Calculations with PBE in SIESTA 5.4.2 are carried out at several values of the pressure until the density of NaZnCO3F (P-6m2) lies within 0.020 g/cm³ of 3.428 g/cm³. Calculations are available at the following settings only: 0, 2, 4 and 6 GPa.

The search begins at 2 GPa, which gives 3.462 g/cm³.

The value so far is too high. Since pressure raises the density, the next setting is 0 GPa, which gives 3.374 g/cm³.

The target of 3.428 g/cm³ lies between the results for 0 GPa and 2 GPa, which are neighbouring settings, but neither falls within the tolerance. The closer of the two is 2 GPa, at 3.462 g/cm³. A linear interpolation between them reaches the target at about 1.2 GPa.